# A search among crystals that contain strontium for a wanted value of elastic constant C11

Which of the 11 crystals that contain strontium has an elastic constant C11 within 10.00 GPa of 126.47 GPa? I calculated the candidates in turn with r2SCAN, using the unnamed plane-wave code.

For each candidate, the formation energy from earlier calculations is as follows.

```
candidate           structure  formation energy (eV/atom)
SrMnSO6                  P312                     -1.9397
SrCeO3                   P3m1                     -3.3564
SrMg2Si2                P-3m1                     -0.0975
SrMnF6                  Fm-3m                     -3.2936
SrCdSi                  P-6m2                     -0.3979
SrHfO3       cubic perovskite                     -3.6150
BaSr2CaSb2O              I4mm                     -1.8056
Sr2MgBiO6               Fm-3m                     -2.1403
SrNiWAs2                I-4m2                     -0.5006
SrSi2                    R-3m                     -0.3722
SrTiO3       cubic perovskite                     -3.4586
```

Earlier results for crystals that contain strontium show that those with a higher formation energy mostly have a lower elastic constant C11, and this is used to guide the choice of candidates.

The first candidate is SrHfO3, with a calculated elastic constant C11 of 367.30 GPa. That is too high, so the next candidate should have a higher formation energy: SrNiWAs2, at -0.5006 eV/atom. It gave 119.73 GPa. With this result, the crystal sought has been found, after two runs.